There are 8 sheets that contain sulfur to choose from, and the target is an energy above the bulk of 0.40 J/m², within 0.01 J/m². Each candidate gets its own PBE+D3(BJ) calculation in CP2K 2026.2.

The table below lists the layer spacing of each candidate, taken from earlier calculations.

```json
[
  {"candidate": "Ga2SeS", "form": "2 layers", "layer spacing (Å)": 7.67},
  {"candidate": "SnSeS", "form": "5 layers", "layer spacing (Å)": 5.81},
  {"candidate": "Sb4Te4SeS", "form": "2 layers", "layer spacing (Å)": 9.74},
  {"candidate": "GeSn3S8", "form": "2 layers", "layer spacing (Å)": 5.67},
  {"candidate": "Al2CuS4", "form": "2 layers", "layer spacing (Å)": 11.86},
  {"candidate": "Sn2SeS3", "form": "2 layers", "layer spacing (Å)": 5.74},
  {"candidate": "GeSeS", "form": "2 layers", "layer spacing (Å)": 5.98},
  {"candidate": "GeSnS4", "form": "2 layers", "layer spacing (Å)": 5.71}
]
```

A useful pattern holds for sheets that contain sulfur in earlier results: a larger layer spacing mostly comes with a higher energy above the bulk.

A calculation for GeSeS opens the search and yields 0.42 J/m².

Above the target, then. Next in line is GeSnS4, chosen for its smaller layer spacing of 5.71 Å, and it gives 0.38 J/m².

Since the value is below the target, SnSeS follows, its layer spacing of 5.81 Å being larger. It returns 0.43 J/m².

Since the value is above the target, Sn2SeS3 follows, its layer spacing of 5.74 Å being smaller. It returns 0.40 J/m².

This crystal fits, and the search ends here.